For ZnGeN2 (R3m), we want the pressure at which its change in volume per atom equals −2.79 % within 0.20 %. Runs with PBEsol in GPAW settle this. Only the settings 2.5, 5, 7.5 and 10 GPa were available for the calculations.

Starting with 7.5 GPa, we get −4.01 %. Since the value is too low and one run leaves the direction open, we add a run at 5 GPa, giving −2.78 %. That is close enough to the target of −2.79 %, and the search stops after two runs.